One at a time, 11 crystals that contain zinc are calculated with PET-OMAD-S in UPET until one has a volume per atom of 26.2 Å³, within 0.6 Å³. The mean atomic mass of each candidate is already known and is listed below.

| candidate | structure | mean atomic mass (u) |
|---|---|---|
| MgZn3O4 | Pm | 36 |
| Mg3ZnTe4 | Cmmm | 81 |
| Mg2ZnTe3 | I-4m2 | 83 |
| Li3Zn | Fm-3m | 22 |
| Zn2Cd2TeSe3 | R3m | 90 |
| NaZn2Al2 | I4/mmm | 42 |
| ZnGaCu | Pmmm | 66 |
| Zn2TeS | P-4m2 | 73 |
| Zn5TeSe4 | Imm2 | 77 |
| ZnCo2S4 | spinel | 44 |
| ZrZnH6 | R-3m | 20 |

Earlier results for crystals that contain zinc show that those with a higher mean atomic mass mostly have a larger volume per atom. This guides the choice here, though the rule is drawn from crystals that contain zinc only.

For Zn5TeSe4, the first candidate, the volume per atom is 23.4 Å³. Too low. The next candidate should have a higher mean atomic mass, so Zn2Cd2TeSe3 (90 u) is tried. It gives 26.6 Å³. The crystal matches the target of 26.2 Å³, so no further crystals need checking.